Finding a target Young's modulus among crystals of space group Pm

The goal is a crystal with a Young's modulus of 143.3 GPa. A deviation of up to 8.0 GPa is accepted. There are 14 crystals of space group Pm to choose from. We calculate them one by one with MACE-MPA-0 in MACE.

Earlier calculations give the volume per atom of each candidate. The table lists these values.

| candidate | volume per atom (Å³) |
|---|---|
| CoPd3SiGe3 | 15.16 |
| Ti2V2CN | 11.79 |
| MgZn5TeSe3S2 | 24.01 |
| Co2Pd5Pt | 14.50 |
| Zr3HfS8 | 20.81 |
| TaSiC2 | 12.28 |
| ZrTi3Si3Ge | 15.86 |
| Fe2NiPdB4 | 8.51 |
| TiNi2PdGe4 | 15.31 |
| NiPtIr2Si4 | 14.15 |
| Fe3Pd5 | 14.46 |
| HfNb3Si3Ge | 16.06 |
| YAl2GaN4 | 12.68 |
| Mg4ZnCdAs4 | 21.82 |

Earlier work on crystals of space group Pm shows a trend. A larger volume per atom mostly comes with a lower Young's modulus. The next candidate is chosen with this in mind. The first candidate is TiNi2PdGe4. Its Young's modulus comes out at 88.8 GPa. Since the result is too low, TaSiC2 comes next. Its volume per atom of 12.28 Å³ is smaller. The calculation gives 166.4 GPa. A linear estimate from the last two results points to a volume per atom near 13.18 Å³. The closest remaining candidate is YAl2GaN4 (12.68 Å³). Its result is 148.7 GPa. This crystal meets the target of 143.3 GPa. No more candidates need testing.